It is to be determined at which biaxial strain in the (001) plane the band gap of W2Mo2TeSe7 (Pm) reaches 0.68 eV, within 0.01 eV. This is answered by calculations with LDA in SIESTA. Prior to these calculations, all structures were relaxed with PBE+D3(BJ). Runs are restricted to the settings -2, -1, 0, +1 and +2 %.

Starting at -1 %, the first result is 0.75 eV.
The value obtained so far lies above the target. To determine the direction in which to proceed, a run at 0 % is added, and 0.71 eV is obtained.
From a linear estimate based on the last two results, the target is expected near +0.7 %. The closest setting that can be used is +1 %, where 0.68 eV is obtained.
This is within the tolerance around the target of 0.68 eV, and the search is ended after three runs.